The volume per atom of ScN (rock salt) was to be brought to 11.12 Å³, within 0.02 Å³, by choice of the biaxial strain in the (001) plane. The runs used SCAN in VASP 6.6.1. The set of settings was fixed in advance at -2.25, -1.5, -0.75 and 0 %, so runs could be made at these values only.

At 0 %, the first run gave 11.34 Å³. The value so far was too high. Since stretching a crystal usually gives it more volume, the next run used -1.5 %, which gave 11.12 Å³. This was close enough to 11.12 Å³, and the search was closed after two runs.